## Matching the surface energy to a target across films with (11-20) faces

Which of 16 films with (11-20) faces has a surface energy of 3.3 J/m², within 0.1 J/m²? The surface energy is calculated with r2SCAN in the unnamed plane-wave code, one candidate at a time.

The mean nearest-neighbour distance of each candidate is known from earlier calculations:

| candidate | crystal structure | film | mean nearest-neighbour distance (Å) |
|---|---|---|---|
| LuGaO3(11-20) | R3c | 5.4 Å | 1.9449 |
| NbN(11-20) | WC type | 5.9 Å | 2.1149 |
| LiNbO2(11-20) | P6_3/mmc | 7.2 Å | 1.9830 |
| ZrHfC2(11-20) | P-6m2 | 6.7 Å | 2.0943 |
| ZnCdSeS(11-20) | R3m | 8.0 Å | 2.4117 |
| MoP(11-20) | NiAs type | 12.9 Å | 2.3913 |
| NaCoO2(11-20) | R-3m | 10.1 Å | 1.9823 |
| TaMoCN(11-20) | P3m1 | 4.4 Å | 2.0929 |
| In3AsP2(11-20) | P3m1 | 6.4 Å | 2.5523 |
| NaCrS2(11-20) | R-3m | 3.5 Å | 2.3977 |
| BaAgP(11-20) | P6_3/mmc | 6.6 Å | 2.7295 |
| Al3Ag(11-20) | P-6m2 | 4.3 Å | 2.6588 |
| ZnInAsSe(11-20) | R3m | 4.2 Å | 2.4411 |
| SrCuAs(11-20) | P6_3/mmc | 6.3 Å | 2.5892 |
| Ga2SbAs(11-20) | P3m1 | 4.2 Å | 2.4458 |
| MgMoN2(11-20) | P6_3/mmc | 7.2 Å | 2.0056 |

Guide for the choice: in earlier results for films with (11-20) faces, the surface energy was mostly lower where the mean nearest-neighbour distance was larger.

We start with MoP(11-20) and obtain 1.8 J/m². Too low, so next comes a crystal with a smaller mean nearest-neighbour distance: MgMoN2(11-20), at 2.0056 Å. It gives 3.3 J/m². It meets the target 3.3 J/m², and the search ends with this crystal.